Biaxial strain in its plane needed for a chosen ionisation energy in HfSe2 (single layer)

Goal: find the biaxial strain in its plane that gives HfSe2 (single layer) an ionisation energy of 6.325 eV, to within 0.004 eV. Each run is a PBEsol calculation in VASP. Calculations exist for -1, -0.5, 0, +0.5 and +1 % and for no other settings.

First run: 0 %, giving 6.343 eV.

The result is above the target. A single run cannot tell the direction, so the next one is at +0.5 %. It gives 6.353 eV.

A linear estimate from the last two runs points to about -0.90 %. We run the nearest setting, -1 %, and get 6.276 eV.

At -1 % and 0 % the value is on opposite sides of the target. A run at -0.5 % gives 6.324 eV.

This is within the tolerance, so the search ends.

Exactly 6.325 eV would need about -0.474 %, by interpolation between runs.